The formation energy of crystals that contain selenium: a search for a target value

The task is to find, among 9 crystals that contain selenium, a crystal with a formation energy of -0.4656 eV/atom, give or take 0.0300 eV/atom. Calculations with PBEsol, carried out in the unnamed plane-wave code, are made for one candidate after another. Below, the candidates are listed together with their mean atomic mass, which is already known.

| candidate | mean atomic mass (u) |
|---|---|
| Bi2Se (P-3m1) | 165.6 |
| MgCdHg3Se5 (Imm2) | 113.3 |
| AlAgSe2 (P3m1) | 73.2 |
| Cs2Ag8Te3Se3 (Pmm2) | 109.3 |
| Zn2Cd3Hg3Se8 (Cmm2) | 106.3 |
| Cd4Se3S (Cm) | 89.8 |
| NaLiSe2 (P-3m1) | 47.0 |
| Mg4CdSe4S (Imm2) | 55.8 |
| La2HSeSF (P-6m2) | 68.1 |

Earlier results for crystals that contain selenium show that those with a higher mean atomic mass mostly have a higher formation energy as well. This trend guides the choice of which candidate to try next.

Taking Mg4CdSe4S first, we obtain -1.1097 eV/atom. The result falls short of the target. We therefore choose Zn2Cd3Hg3Se8, with its higher mean atomic mass of 106.3 u, and the calculation gives -0.4475 eV/atom. With that, the search is over, since this crystal matches the target within the tolerance after two runs.